Which pressure gives SrMnSn (P4/nmm) a change in volume per atom of −5.42 % within 0.30 %? Calculations with CHGNet 0.3.0 in the chgnet package answer this. Calculations are available only at 0.5, 1, 1.5 and 2 GPa.

The search begins at 1 GPa, with a result of −3.42 %.

This is too high, and one run does not show which way to go. A second run at 2 GPa gives −5.90 %.

Between 1 GPa and 2 GPa the value crosses the target, so 1.5 GPa is chosen next. It gives −4.61 %.

Neither 1.5 GPa nor 2 GPa gives a result within the tolerance, although the target of −5.42 % lies between them and no setting exists in between. The best is 2 GPa, with −5.90 %. A straight line through both results meets the target at roughly 1.81 GPa.